This section finds the pressure that gives ScS (rock salt) a longitudinal speed of sound of 7.504 km/s. The tolerance is 0.030 km/s. PBEsol calculations in Quantum ESPRESSO are used. Only the settings 0, 2.5, 5 and 7.5 GPa can be used.

We start at 0 GPa. The result is 7.135 km/s. The starting setting was at the edge of the range, and its value is too low. So the search can only move one way. Next is 5 GPa, with a result of 7.514 km/s.

That is close enough to 7.504 km/s. No further runs are needed. An interpolation between runs puts the exact value of 7.504 km/s at about 4.87 GPa.